Which of 11 crystals of space group P-3m1 attains a maximum zone-centre phonon frequency without LO shift of 633.5 cm⁻¹, within a tolerance of 30.0 cm⁻¹? Candidates are calculated in turn, at the PBEsol level in VASP 6.6.1. From earlier work, the mean nearest-neighbour distance is available for each of the candidates, and is collected in the following table.

```
candidate    mean nearest-neighbour distance (Å)
VWC2                                      2.1322
Y2CN2O2                                   1.7926
YAl2Si2                                   2.5813
LuYAl2O6                                  1.9248
Mg4ZnHgO6                                 2.1354
Rb2Al2Sb2O7                               1.9854
YInN2                                     2.3724
Ti2InN3                                   2.1562
Sn2PbTe3                                  3.1591
La2Se3                                    2.9699
Al2Co                                     2.4267
```

Earlier results for crystals of space group P-3m1 show that those with a larger mean nearest-neighbour distance mostly have a lower maximum zone-centre phonon frequency without LO shift, and this guides the choice of candidate. First in line is LuYAl2O6, with a calculated maximum zone-centre phonon frequency without LO shift of 841.8 cm⁻¹. This is too high, so a crystal with a larger mean nearest-neighbour distance is taken next: VWC2, whose mean nearest-neighbour distance is 2.1322 Å. It gives 702.6 cm⁻¹. A linear estimate places the target at a mean nearest-neighbour distance of about 2.2352 Å, and the remaining candidate nearest to it is Ti2InN3, whose mean nearest-neighbour distance is 2.1562 Å. Its result is 581.9 cm⁻¹. This is too low, so a crystal with a smaller mean nearest-neighbour distance is taken next: Mg4ZnHgO6, whose mean nearest-neighbour distance is 2.1354 Å. It gives 629.4 cm⁻¹. The result agrees with the target of 633.5 cm⁻¹ to within the tolerance, so this crystal is the one required.